We want to find, among 16 crystals of space group R-3m, one with a minimum direct gap of 1.19 eV give or take 0.10 eV. Each candidate is calculated in turn using FLEUR with LDA (VWN). Structure relaxation was done in an earlier step, using r2SCAN.

We already have the mean atomic mass of all candidates. Here it is:

| candidate | mean atomic mass (u) |
|---|---|
| LiAgCl2 | 46.43 |
| CsPt2S3 | 103.21 |
| Cs2O | 93.94 |
| CdPbSe2 | 119.39 |
| BAs | 42.87 |
| ScAgF4 | 38.14 |
| Pb2TeS | 143.51 |
| Ca3ZnO4 | 31.20 |
| GaAgO2 | 52.40 |
| TaCuN2 | 68.13 |
| BP | 20.89 |
| YTlS2 | 89.35 |
| InAgO2 | 63.67 |
| SiGe5N8 | 35.95 |
| LaCdPO | 74.57 |
| Li5Cl2F3 | 16.26 |

Previous results for crystals of space group R-3m show minimum direct gap mostly decreasing as mean atomic mass increases, so the candidates are chosen with that in mind.

1. First up is Li5Cl2F3. The calculation gives a minimum direct gap of 4.39 eV.
2. The result is above the target. Next is CdPbSe2, whose mean atomic mass is higher at 119.39 u, and it comes out at 0.63 eV.
3. From the last two results, a linear estimate gives a mean atomic mass of about 104.03 u. CsPt2S3, at 103.21 u, is the closest remaining candidate, and the calculation gives 1.23 eV.

This is the crystal we were looking for, and the search ends here.